The task was to find the biaxial strain in the (001) plane at which the band gap of SiSe2 (Ibam) reached 1.396 eV, within 0.010 eV. This was determined with rev-vdW-DF2 calculations in VASP 6.6.1. No runs could be made outside the settings -1.5, -0.75, 0, +0.75 and +1.5 %.

A first calculation at -0.75 % returned 1.373 eV.

The first value was below the target. A probe at 0 % was made next and yielded 1.422 eV.

Although 1.396 eV fell between the results for -0.75 % and 0 %, neither was within the tolerance, and these two settings were adjacent. The closest run was -0.75 %, which gave 1.373 eV. By linear interpolation, the target corresponded to about -0.40 %.